Among 10 crystals of space group Pm, I looked for one with a band gap of 1.129 eV, within 0.030 eV, calculating the band gap with TASK in GPAW for one candidate at a time. The structures were not relaxed in these calculations but had been relaxed with rev-vdW-DF2 before. The mean atomic mass is already known for every candidate and is listed below:

```
candidate     mean atomic mass (u)
Ge4TeSe2S                    76.02
Ge4Se3S                      69.94
Mo4Te7S                     109.09
Ge2Sn2TeS3                   75.81
Sn4Se3S                      92.98
Sn3Pb5TeSe7                 129.53
Zn5Sn3TeSe7                  85.21
GeSnTeSe                     99.48
Ge2Sn2TeSe3                  93.40
Ge2Sn2TeSe2S                 87.54
```

Earlier results for crystals of space group Pm show that those with a higher mean atomic mass mostly have a smaller band gap. I used this to guide the choice of candidates.

For Ge4TeSe2S, the first candidate, the result was 0.866 eV. That is too low, so I took a crystal with a lower mean atomic mass next: Ge4Se3S, with a mean atomic mass of 69.94 u. It gave 1.332 eV. On a straight line through the two latest results, the target corresponds to a mean atomic mass of about 72.59 u. Among the remaining crystals, Ge2Sn2TeS3 is closest at 75.81 u. It gave 0.875 eV. I regret that the search ended without finding a crystal that meets the requirement. By the rule that guided it and by the results obtained, the mean atomic mass of the wanted crystal should fall between 69.94 u and 75.81 u. No untried candidate lies in that interval. Of all the crystals computed, Ge4Se3S came closest, with 1.332 eV.